The aim was to find the strain along [010] under uniaxial stress at which the minimum direct gap of Zn2Cd4Te3Se3 (Cm) came to 0.396 eV, within 0.010 eV. The runs used PBE in GPAW 26.7.0. Only a fixed set of settings was available for the simulations: -3.6, -2.4, -1.2 and 0 %.

Starting at 0 %, the calculation returned 0.467 eV.

The first run had used the setting at one end of the range, and its value came out too high. That left only settings on one side, so the next run used -2.4 %, which gave 0.365 eV.

The last two runs, joined by a straight line, pointed to roughly -1.7 %. At -1.2 %, the closest setting on offer, the result was 0.419 eV.

Although 0.396 eV fell between the values for -2.4 % and -1.2 %, neither was within the tolerance, and no setting lay between them. -1.2 % was the closer, giving 0.419 eV. A straight-line estimate between the pair placed the target at about -1.7 %.

All of these runs are collected in the following table, in the order they were carried out.

| strain (%) | minimum direct gap (eV) |
|---|---|
| 0 | 0.467 |
| -2.4 | 0.365 |
| -1.2 | 0.419 |